**Finding the biaxial strain in the (001) plane at which Si5SnC6 (Cm) reaches a chosen volume per atom**

For Si5SnC6 (Cm), we look for the biaxial strain in the (001) plane that brings the volume per atom to 10.769 Å³, allowing a tolerance of 0.030 Å³. Each run is a calculation with r2SCAN in VASP. The calculations are limited to a fixed set of settings, namely -3.6, -2.4, -1.2 and 0 %, and no values in between are available.

We begin at 0 % and obtain 11.195 Å³.

The value so far is too high. Since stretching a crystal usually gives it more volume, the next setting should lie on the side this indicates, and so we take -1.2 %, which gives 10.989 Å³.

From a linear estimate based on the last two runs, the target should lie near -2.5 %. The run at -2.4 %, as close as the settings allow, gives 10.784 Å³.

That lies within the tolerance of the target, so the search ends here.